Which of 10 crystals that contain caesium has a band gap of 1.24 eV, within 0.20 eV? The band gap is calculated for one candidate at a time, with HSE06@PBE in GPAW. The geometry was not relaxed here. That step used PBE beforehand.

The table lists the known mean atomic mass of each candidate:

```
candidate,structure,mean atomic mass (u)
Cs2CdPbBr2Cl4,P4/mmm,88.7
Cs2HgO2,I4/mmm,99.7
Cs2SnF6,P-3m1,55.4
Cs4RbBr2Cl3,P4/mmm,88.3
Cs2RbSn3I9,P-3m1,123.3
Cs2InSbBrCl5,I4mm,76.0
Cs2LiYCl6,Fm-3m,57.4
Cs3BiSbCl9,P3m1,74.9
Cs2CdSnI6,P4/m,125.8
Cs2Pb2I3Cl3,P-4m2,116.7
```

Earlier results for crystals that contain caesium show a trend. Those with a higher mean atomic mass mostly have a smaller band gap. This guides the choice.

The search begins with Cs2HgO2. It gives 3.61 eV. Too high. We move to a higher mean atomic mass and pick Cs2CdSnI6 (125.8 u). The result is 1.16 eV. It meets the tolerance. This crystal is the answer, found after two runs.